Finding the right volume per atom among crystals of three elements

Looking for a volume per atom of 31.27 Å³ within 0.70 Å³ among 15 crystals of three elements, calculating one candidate at a time with PBE in VASP. The candidates with their known mean atomic mass:

| candidate | structure | mean atomic mass (u) |
|---|---|---|
| K2IF | R-3m | 56.0 |
| MgZr2O2 | P6/mmm | 47.8 |
| Ti2TeS | P-6m2 | 63.8 |
| SrTiO3 | P6/mmm | 36.7 |
| La4ZnCu | F-43m | 114.1 |
| ZnSiN2 | Pna2_1 | 30.4 |
| LaNbO | P4/nmm | 82.6 |
| Ga2SiS | P-4m2 | 49.9 |
| Sr4Ta2O | P4/nmm | 104.1 |
| ZnBe4Te | P4mm | 38.2 |
| GaBiSe4 | P6/mmm | 99.1 |
| CaYS6 | Pm-3m | 40.2 |
| Ca7CuF16 | Fm-3m | 27.0 |
| ScAsS | P-6m2 | 50.6 |
| Mg3CdSe4 | C2 | 62.7 |

Among crystals of three elements, a higher mean atomic mass mostly goes with a larger volume per atom in earlier results. We use that to guide the choice.

Ti2TeS goes first and gives 22.86 Å³.

Below target. Next is GaBiSe4, with a higher mean atomic mass (99.1 u). Result: 24.58 Å³.

Too low, so we chose La4ZnCu, with a higher mean atomic mass of 114.1 u. It gives 31.08 Å³.

This is the crystal we were looking for, found after three runs.